The aim is to find the pressure at which the lattice parameter b of Ga2In6Te7S (Amm2) reaches 12.08 Å, to within 0.03 Å. This is answered with PET-OMat-S calculations in UPET. The available runs are restricted to 0, 1, 2 and 3 GPa.

A first calculation at 1 GPa returns 11.83 Å. The value so far is too low. Since pressure usually shortens the lattice parameters, the next setting lies on the side this indicates, and 0 GPa gives 12.07 Å. The result is within tolerance, which concludes the search.